**Selection of crystals with the zinc-blende structure by volume per atom**

Which of 8 crystals with the zinc-blende structure has a volume per atom of 27.31 Å³, to within 0.50 Å³? To answer this, the volume per atom is calculated for individual candidates in turn, using PBEsol+D3(BJ) in the unnamed plane-wave code.

Known values of the mean atomic mass for the candidates are as follows.

```
candidate,mean atomic mass (u)
ZnSe,72
BN,12
ZnS,49
CuI,95
MnS,43
HgSe,140
MgSe,52
InP,73
```

For crystals with the zinc-blende structure, earlier results indicate that the volume per atom is mostly larger where the mean atomic mass is higher. This trend is used to select the next candidate.

For ZnSe, the first candidate, the calculated volume per atom is 21.67 Å³. To raise the result, the next crystal has a higher mean atomic mass: CuI, at 95 u. Its calculation gives 25.16 Å³. With the result too low, a candidate with a higher mean atomic mass is selected, namely HgSe at 140 u. It yields 27.93 Å³. Outcome: the target of 27.31 Å³ was not reached. Taken together with the guiding rule, the results so far place the wanted mean atomic mass between 95 u and 140 u. No candidate not yet tried has a value in that interval, and the search has accordingly been stopped. The closest value obtained was 27.93 Å³, for HgSe.